This entry records a search for the pressure that brings the mean nearest-neighbour distance of TiVGe2 (Pmmm) to 2.5730 Å, with a tolerance of 0.0010 Å. Each run uses PBE in VASP. Calculations are available only at 0, 1.5, 3, 4.5 and 6 GPa.

A first run at 0 GPa yields 2.5933 Å. At this stage the result is too high. It is known that pressure usually brings the atoms closer together, so the search moved to 1.5 GPa, which gave 2.5861 Å. A straight line through the last two runs reaches the target at about 4.2 GPa. The nearest available setting is 4.5 GPa, which gives 2.5725 Å. This lies within the tolerance, so the search ends here.